Using Quantum ESPRESSO and PBEsol, a series of runs was performed on Fe2GeSeS2 (Pc) to locate the strain along [001] under uniaxial stress at which its density equals 6.53 g/cm³ within 0.01 g/cm³. The available settings are limited to -2.4, -1.6, -0.8 and 0 %.

The search begins at 0 %, where the result is 6.43 g/cm³. The result up to this point is too low. Given that stretching a crystal usually lowers its density, the setting -1.6 % is taken next, and it gives 6.50 g/cm³.

The last two runs, joined by a straight line, point to approximately -2.29 %. At -2.4 %, the closest available setting, the value is 6.53 g/cm³. This agrees with the target of 6.53 g/cm³ within the tolerance, and the search ends after three runs.